### Identification of a crystal with a specified ionisation energy among films with (100) faces

One of 10 films with (100) faces with an ionisation energy of 3.72 eV, within a tolerance of 0.10 eV, is sought. The candidates are calculated in turn with PBE, using VASP 6.6.1. Relaxation of the crystal structures had been carried out with LDA before the present calculations were made. Values of the band gap are available from earlier calculations for all candidates and are summarised in the following table.

\begin{tabular}{lrrr}
\hline
candidate & crystal structure & film & band gap (eV) \\
\hline
RbGaF4(100) & – & 7 Å, F at the surface & 5.55 \\
RbGaBrF3(100) & – & 7 Å, Br at the surface & 4.27 \\
RbGaHF3(100) & – & 7 Å, H at the surface & 6.04 \\
HfTiO4(100) & I-4m2 & 3.9 Å & 3.77 \\
Ga3AsP2(100) & I-4m2 & 7.7 Å & 1.02 \\
ZnHg4Te5(100) & Imm2 & 4.5 Å & 1.50 \\
Ga2S3(100) & Imm2 & 12.6 Å & 1.97 \\
RbGaClF3(100) & – & 7 Å, Cl at the surface & 5.21 \\
ZnO(100) & P4\_2/mnm & 8.3 Å & 1.16 \\
LiZrSiP(100) & P4/nmm & 3.5 Å & 0.38 \\
\hline
\end{tabular}

Earlier results for films with (100) faces show that those with a larger band gap mostly have a higher ionisation energy. This is used to guide the choice of candidates.

A value of 8.01 eV results for RbGaClF3(100), the first candidate.

A crystal with a smaller band gap is needed because the last value is too high. The choice falls on LiZrSiP(100) (band gap 0.38 eV), which gives 3.74 eV.

The target of 3.72 eV is met within the tolerance, and the search among the crystals ends here.